The band gap of crystals of 5 elements: locating a crystal with a wanted value

The question is which of 8 crystals of 5 elements has a band gap of 1.117 eV, within 0.040 eV. It is answered by calculating the band gap of the candidates one by one, with LDA in GPAW 26.7.0 with local orbitals. The crystal structures used here had been relaxed beforehand with a different method, r2SCAN. Before the search is started, the mean atomic mass is known for every candidate, as shown below.

```
candidate             mean atomic mass (u)
GaAgHg2Se3S (Cm)                       106
MgZnCd2Hg2Te6 (C2)                     123
Al2Cu2TeSeS2 (P1)                       56
BaAg2GeSe3S (Cm)                        87
Na2HgSnTe2S2 (Fmm2)                     86
Al4Cu4TeSe3S4 (P1)                      53
GaAgHg2SeS3 (Cm)                        94
Al2Ga5InSb2P6 (Fmm2)                    59
```

For crystals of 5 elements, the mean atomic mass and the band gap have mostly moved in opposite directions in earlier results: a higher mean atomic mass went with a smaller band gap. The next candidate is chosen on this basis.

The calculation is first made for GaAgHg2SeS3, giving 0.000 eV.

This result is too low, so a crystal with a lower mean atomic mass is chosen next: Al4Cu4TeSe3S4, whose mean atomic mass is 53 u. It gives 1.120 eV.

This result lies within the tolerance, and the search among the crystals is stopped here after two runs.